This workflow looks for the biaxial strain in the (0001) plane that brings the density of states near the Fermi level of NiSe (NiAs type) to 0.654 states/eV per atom, with a tolerance of 0.004 states/eV per atom. The calculations use PBE+rVV10L in VASP. Before these calculations, the structures had been relaxed with a different method, PBEsol. Calculations are possible at -2, -1, 0, +1 and +2 %. Settings in between these values are not covered.

The starting point is 0 %, and the result there is 0.628 states/eV per atom. The value is too low. Since one run alone does not tell which direction raises it, a second run follows at -1 %, giving 0.610 states/eV per atom. A linear estimate from the last two results places the target near +1.4 %. The next run is therefore at +1 %, the closest setting available, and it gives 0.656 states/eV per atom. This value matches 0.654 states/eV per atom within the tolerance, which ends the search.